Matching a wanted electronic permittivity within crystals that contain nitrogen

There are 15 crystals that contain nitrogen to choose from. We want an electronic permittivity of 4.94, with a tolerance of 0.20. Quantum ESPRESSO 7.5 computes one candidate at a time with PBE.

Each candidate's band gap was calculated before. The values are listed here.

```
candidate         band gap (eV)
ScAl5N6 (R3)              3.822
Zr3N4 (I-43d)             1.541
AlN (wurtzite)            4.007
InB3N4 (P-43m)            3.421
LiSiGeN3 (Cm)             3.505
Zr2N2O (I4/mmm)           1.591
Li2ZrN2 (P-3m1)           1.716
YScInN3 (P3m1)            1.211
Mg4ZrN4 (P-43m)           2.449
ScAlN2 (P-4m2)            2.183
GeC2N4 (Pn-3m)            4.451
ScInN2 (Pmmn)             1.687
MgSiN2 (Pna2_1)           4.012
Sc2InN3 (Immm)            1.157
Y2GaInN4 (I-4m2)          1.402
```

The choice rests on earlier results for crystals that contain nitrogen. There, a larger band gap mostly comes with a lower electronic permittivity.

The first calculation is for ScAlN2. It yields 5.90. The result lies above the target. So we move to a larger band gap. InB3N4, with 3.421 eV, gives 5.63. Too high. The next candidate needs a larger band gap. We take ScAl5N6, at 3.822 eV. The result is 5.01. This crystal meets the target of 4.94. The search stops here.